## The share of Sr replaced by Ca that gives Sr3PbO (Pm-3m) a chosen density

At which share of Sr replaced by Ca does the density of Sr3PbO (Pm-3m) reach 5.107 g/cm³? A deviation of 0.040 g/cm³ is allowed. The runs use PBE+D3(BJ) in VASP. The settings at which a calculation may be performed are restricted to 0, 33.3, 66.7 and 100 %.

The first run is at 66.7 %. It gives 5.418 g/cm³. This is too high. One run does not show which way to go. So the second run is at 0 %. It gives 5.922 g/cm³. Wrong direction. The next setting is 100 %, on the opposite side. Its result is 5.134 g/cm³. This result is within the tolerance. In total the search used three runs.